Which strain along [001] under uniaxial stress gives YTaGe2O8 (I-4m2) a mean nearest-neighbour distance of 1.8335 Å, within 0.0005 Å? We find out by calculation with LAK in VASP 6.6.1. Runs are available only at 0, +1.5, +3 and +4.5 %.

First run: at +4.5 %, the result is 1.8364 Å.

At this point the value is too high. A known fact helps here: stretching a crystal usually moves its atoms apart. It points the search toward +1.5 %. The value for +1.5 % is 1.8299 Å.

A linear estimate from the last two runs points to about +3.2 %. The closest setting we can use is +3 %. The result there is 1.8334 Å.

The target was 1.8335 Å. This result lies within the tolerance, so we stop after three runs.